The task is to find the share of Rh replaced by Ir at which RhSbSe (P2_13) has a density of 8.8 g/cm³, within 0.1 g/cm³. Calculations with MACE-MPA-0, run in MACE, provide the answer. The available runs cover 0, 25, 50, 75 and 100 % and nothing in between.

A first run at 50 % returns 9.5 g/cm³. To see which way the value moves after a first result that is too high, we add a run at 0 % and obtain 8.2 g/cm³.

A linear estimate based on the last two runs lands at about 23 %, so the next run uses 25 %, the nearest available setting. It gives 8.8 g/cm³. This lies close enough to the target to end the search.